**Finding a crystal with a set band gap among films that contain zinc**

Of 11 films that contain zinc, we looked for one with a band gap of 0.76 eV to within 0.10 eV, calculating the band gap with r2SCAN in the unnamed plane-wave code for one candidate at a time. Each candidate's mean nearest-neighbour distance, taken from earlier calculations, is given in the table.

| candidate | crystal structure | film | mean nearest-neighbour distance (Å) |
|---|---|---|---|
| SrZn2Ag(110) | P4/mmm | 12.1 Å | 2.812 |
| ZnS(110) | zinc blende | 7.7 Å | 2.272 |
| MgZn4SeS4(11-20) | R3m | 3.9 Å | 2.264 |
| MgZnO2(010) | Pmc2_1 | 11.2 Å | 1.927 |
| Hf4ZnAu(110) | – | 9 Å, Zn at the surface | 2.863 |
| Mg2ZnSi2(001) | P2/c | 16.7 Å | 2.560 |
| Zr6ZnSb2(10-10) | P-62m | 6.6 Å | 2.822 |
| Zn3CdO4(100) | – | 11 Å, Cd at the surface | 1.948 |
| ZnAlNO(100) | Pca2_1 | 5.5 Å | 1.782 |
| ZnAl4As4Se(11-20) | R3m | 8.0 Å | 2.408 |
| ZnAlPS(11-20) | R3m | 17.2 Å | 2.305 |

Earlier results for films that contain zinc showed that those with a larger mean nearest-neighbour distance mostly had a smaller band gap, and this guided the choice. The first candidate was Mg2ZnSi2(001), with a band gap of 0.00 eV. Too low: the next choice was ZnAlPS(11-20), whose mean nearest-neighbour distance was smaller at 2.305 Å. The result was 2.24 eV. Following a straight line through the last two points to a mean nearest-neighbour distance of about 2.473 Å, we chose ZnAl4As4Se(11-20) (2.408 Å). The result was 1.64 eV. The results from three runs and the search rule narrowed the mean nearest-neighbour distance of the wanted crystal to between 2.408 Å and 2.560 Å. No untried candidate fell inside those bounds, so the search ended without a find. The closest value obtained was 0.00 eV, for Mg2ZnSi2(001).